**Searching crystals of four elements for a given band gap**

We search 10 crystals of four elements for a band gap of 5.135 eV, within 0.100 eV. The calculations use HSE06@PBE in GPAW. One candidate is done at a time. The atomic positions and cells were relaxed with PBE before this step.

Candidates and their known mean atomic mass:

```
candidate   structure  mean atomic mass (u)
MgHgW2O8           P2                    60
RbLiBi2O4          C2                    72
Sr4ZrHfO8        P2/m                    53
SrHfAl2O6        Imm2                    42
Si5GeSnC5          R3                    33
Zn3CdTe2S2      P-4m2                    78
TaInPb2O6      P4/mmm                    81
SiGeSn2O8          P1                    39
Mg2SiGeN4        P2_1                    26
Rb2Mg2BiSb       P4mm                    92
```

Earlier results for crystals of four elements show a trend. Those with a higher mean atomic mass mostly have a smaller band gap. This guides the choice.

The first candidate is MgHgW2O8. Its band gap comes out at 4.036 eV. Too low. Next comes a crystal with a lower mean atomic mass, SrHfAl2O6 (42 u). Result: 5.936 eV. A straight line through the last two results puts the target at a mean atomic mass of about 50 u. Of the candidates left, Sr4ZrHfO8 comes nearest, at 53 u. It gives 5.164 eV. The result is within the tolerance. The search ends with this crystal.